### Screening crystals of space group Pm-3m that contain oxygen for a required formation energy

Using MACE-MPA-0 in MACE, we calculate the formation energy of 8 crystals of space group Pm-3m that contain oxygen one by one until we find a value within 0.100 eV/atom of −0.800 eV/atom.

Previous calculations provide the volume per atom for every candidate:

<table>
<tr><th>candidate</th><th>volume per atom (Å³)</th></tr>
<tr><td>Sr3SnO</td><td>27.49</td></tr>
<tr><td>Sc3AlO</td><td>16.99</td></tr>
<tr><td>BaCa3O</td><td>30.05</td></tr>
<tr><td>Mg3SnO</td><td>16.34</td></tr>
<tr><td>Zr3HfO8</td><td>11.30</td></tr>
<tr><td>Hf3NbO8</td><td>10.82</td></tr>
<tr><td>Rb3AuO</td><td>34.08</td></tr>
<tr><td>Zr3SnO8</td><td>11.43</td></tr>
</table>

We rely on a trend seen earlier for crystals of space group Pm-3m that contain oxygen: where the volume per atom is larger, the formation energy is mostly higher as well. This helps decide which candidate comes next.

1. Starting with Zr3SnO8, we obtain −2.989 eV/atom.
2. Too low. We move to a crystal with a larger volume per atom, namely Sr3SnO (27.49 Å³), which gives −1.566 eV/atom.
3. That is below the target, so the next candidate should have a larger volume per atom: Rb3AuO, whose volume per atom is 34.08 Å³. It gives −0.736 eV/atom.

This crystal falls within the tolerance of the target, so the search ends with it.